**Finding the share of Mo replaced by W that gives AlMo3 (Immm) the wanted density of states near the Fermi level**

This entry tracks the search for the share of Mo replaced by W that brings the density of states near the Fermi level of AlMo3 (Immm) to 0.658 states/eV per atom, within 0.005 states/eV per atom, using r2SCAN calculations in GPAW 26.7.0. Keep in mind that results exist only at 0, 33.3, 66.7 and 100 %.

A first calculation at 100 % comes out at 0.572 states/eV per atom. At the end of the range, the first run gave a value that is too low. That leaves settings on one side only. Next is 66.7 %, which gives 0.591 states/eV per atom.

Since the last step helped but not enough, we push on to 33.3 %, which gives 0.655 states/eV per atom. That result is within the tolerance, which ends the search.

To keep track, the runs above are listed again in the table, in the same order in which they were made.

| share replaced (%) | DOS within 0.4 eV of the Fermi level (states/eV per atom) |
|---|---|
| 100 | 0.572 |
| 66.7 | 0.591 |
| 33.3 | 0.655 |